Which of the 10 crystals that contain cadmium has a band gap of 1.721 eV, give or take 0.070 eV? I checked one candidate at a time with SCAN calculations in VASP. Relaxation of the structures was done earlier, with r2SCAN.

The table gives the mean atomic mass, known beforehand, for each candidate.

| candidate | structure | mean atomic mass (u) |
|---|---|---|
| ZnCdBi4O12 | Pm | 66.98 |
| MgCdPb2P4 | I-4 | 84.38 |
| CdSnO3 | R-3 | 55.82 |
| Cd2SiSnAs4 | Ama2 | 83.91 |
| CdAg | P4/mmm | 110.14 |
| MgCdSi2P4 | I-4 | 39.60 |
| CdAu2GeS4 | Amm2 | 88.40 |
| MgCdSn2P4 | I-4 | 62.25 |
| ZnCdSeS | P3m1 | 72.21 |
| MgCdGe2P4 | I-4 | 50.73 |

Earlier results for crystals that contain cadmium show that those with a higher mean atomic mass mostly have a smaller band gap, so I used that to guide the choice.

I started with CdAu2GeS4, which gave 0.000 eV. That is too low, so the next candidate needed a lower mean atomic mass: MgCdSi2P4, with 39.60 u. It gave 1.733 eV. This one fits, and the search ended after two runs.